At which pressure does the mean nearest-neighbour distance of KZr2BiO6 (Pmm2) come to 2.150 Å, within 0.001 Å? Calculations with PBE in VASP 6.6.1 answer this. The set of permitted settings is 0, 2.5, 5 and 10 GPa. Runs outside this set are not possible.

A first calculation at 0 GPa returns 2.157 Å.

Pressure usually brings the atoms closer together. With the value too high, this points to 2.5 GPa as the next setting. Result: 2.150 Å. This is within tolerance of the target, and the search ends.